Using PET-MAD-S 1.6 in UPET, we search for the pressure at which the lattice parameter c of Cs2Pb2I3Cl3 (P-4m2) equals 11.81 Å within 0.03 Å. Runs are possible only at 0, 1.5, 3 and 6 GPa.

Run 1 at 6 GPa gives 11.39 Å. The value so far is too low. Since pressure usually shortens the lattice parameters, the next run used 1.5 GPa, which gave 11.83 Å.

The target, 11.81 Å, is met within tolerance. Search complete. An interpolation between the runs gives about 1.70 GPa for exactly 11.81 Å.